Calculations with WC in SIESTA determine the formation energy of 15 crystals of four elements, one at a time, until one comes to −0.895 eV/atom, within 0.100 eV/atom.

For each candidate, the mean atomic mass is known in advance:

```
candidate,structure,mean atomic mass (u)
ScGa2BiO6,R3,48.9
NaNb2AgO6,R3,41.3
Zn2SiSnBi4,I-4,139.2
CuAgPdSb,F-43m,99.9
La2MnCoO6,R-3,48.8
Ca6Sb2AsN,Fm-3m,57.3
Ba2LaPO6,Fm-3m,54.1
Al6SbAs4P,Cm,51.2
SiGePbC,R3m,80.0
Pb8TeSeS6,R-3m,128.5
Mg4ZnHgAs4,P3m1,66.3
Hg2PbTeSe2,Immm,149.0
Na2PIO8,P3,27.7
NbPb2SbO6,P4/mmm,72.5
Mg2SiGeO6,C2/m,24.5
```

Earlier results for crystals of four elements show that those with a higher mean atomic mass mostly have a higher formation energy. This trend guided the choice of candidates. First, SiGePbC is calculated: 0.614 eV/atom. The result exceeds the target. Na2PIO8, whose mean atomic mass is lower at 27.7 u, follows and gives −0.862 eV/atom. This is the crystal that was looked for, and the search ends.